The lattice parameter b of IrTe2 (C2/m) as a function of share of Te replaced by Se

The question here: at what share of Te replaced by Se does the lattice parameter b of IrTe2 (C2/m) reach 3.75 Å, within 0.01 Å? We answer it with PET-MAD-S 1.6 calculations in UPET 0.3.1. Calculations can be done at 0, 16.7, 66.7, 83.3 and 100 % and at no other settings.

At 16.7 %, the first result is 4.00 Å. This lies above the target. To see which way the value moves, we run at 83.3 % as well and get 3.82 Å.

The direction was right, but we are not there yet. At 100 %, further on, we get 3.76 Å. This lands close enough to 3.75 Å, and we stop.